One at a time, 11 point defects in crystals that contain tin are calculated with PBE+D3(BJ) in GPAW 26.7.0 until one shows a change in volume per atom of −3.788 %, within 0.200 %.

Listed below is the distance to the site's neighbours of each candidate, taken from earlier calculations.

```
candidate,crystal structure,defect,mean distance to neighbours (Å)
MoSnS4,P-6m2,"In-doped, cell of 24 atoms",2.571
TiSn2S6,C2/m,"Al-doped, cell of 27 atoms",2.438
NbSnS4,P-3m1,"Ga-doped, cell of 24 atoms",2.454
Zr2Sn2SeS7,P3m1,"In-doped, cell of 36 atoms",2.619
HfSnSe4,P-3m1,"V-doped, cell of 24 atoms",2.536
NbSn2S6,P-3m1,25% In,2.586
TaSnSe4,P-3m1,"I-doped, cell of 24 atoms",3.014
Sn2Se3S,P3m1,"Bi-doped, cell of 24 atoms",2.869
ZrSnSe2S2,P2/m,25% P,2.606
Sn4Se3S5,P3m1,8.33% Bi,2.829
SnSeS,P3m1,25% Nb,2.585
```

Since earlier results for point defects in crystals that contain tin show a larger distance to the site's neighbours mostly going with a larger change in volume per atom, the candidates are chosen accordingly.

1. The search starts with In-doped MoSnS4, which gives 0.001 %.
2. Next, because the value is too high, comes Ga-doped NbSnS4, whose distance to the site's neighbours of 2.454 Å is smaller. Its result is −3.129 %.
3. That is too high, so a crystal with a smaller distance to the site's neighbours comes next: Al-doped TiSn2S6, whose distance to the site's neighbours is 2.438 Å. It gives −3.701 %.

The crystal thus meets the target within the tolerance, and the search ended.